Candidates among crystals that contain silicon with a prescribed effective hole mass

Calculations with PBEsol in FLEUR, performed for one candidate at a time, were used to find which of 9 crystals that contain silicon has an effective hole mass of 1.4 mₑ, within 0.1 mₑ. Prior to these calculations, all structures were relaxed with PBE. Earlier calculations provide the band gap for every candidate, as given below.

```
candidate,structure,band gap (eV)
Si9Pb,I-4,0.407
Si5GeC4,I-4,0.805
MgSiO3,R3c,5.023
HfNiSi,half-Heusler,0.704
Si9Sn,I-4,0.521
HfSiC2,P6_3mc,0.977
Si3SnO8,Immm,3.199
HfPtSi,half-Heusler,1.256
SiC,zinc blende,1.255
```

For crystals that contain silicon, earlier results indicate that the effective hole mass is mostly larger where the band gap is larger. This served as a guide in the search.

The first candidate, Si5GeC4, gives an effective hole mass of 0.6 mₑ.

The result falls short of the target. Moving to a larger band gap, we calculated Si3SnO8 (3.199 eV) and obtained 1.4 mₑ.

Accordingly, this is the crystal being sought, found after two runs.